The formation energy is to be -2.677 eV/atom, within 0.100 eV/atom, for one of 14 crystals that contain niobium. Candidates are calculated singly with PBE, using SIESTA 5.4.2.

The candidates and their mean nearest-neighbour distances, as found in earlier calculations, are given in the table.

```
candidate   structure  mean nearest-neighbour distance (Å)
TaNb3P4            Cc                                 2.54
Nb2Si3C5          R3m                                 1.96
Ta5NbC6           P-6                                 2.17
Ta5NbP6           P-6                                 2.45
NbW3       Cu3Au type                                 2.89
Nb3Sn      Cu3Au type                                 2.99
Ti2NbCN2         Imm2                                 2.13
ScNbGe2          Amm2                                 2.71
NbBO4        I4_1/amd                                 1.58
Nb3V2CN4         Immm                                 2.13
Nb2WCN2          P3m1                                 2.21
Ta3Nb2C5         C2/m                                 2.23
HfTiNb2O8          Cm                                 1.99
Zr7Nb2          P-6m2                                 2.94
```

For crystals that contain niobium, earlier results show the formation energy is mostly higher where the mean nearest-neighbour distance is larger. That points the way. First, Ta3Nb2C5: -0.678 eV/atom. Too high, so Nb2Si3C5 is tried next, with its smaller mean nearest-neighbour distance of 1.96 Å. Result: -0.006 eV/atom. Contrary to the rule of thumb, Nb2Si3C5 took the result further from the target. The mean nearest-neighbour distance alone does not decide the matter, and we go on. Since the value exceeds the target, we choose a smaller mean nearest-neighbour distance: NbBO4 (1.58 Å), which gives -2.614 eV/atom. This crystal therefore meets the requirement, which ends the search.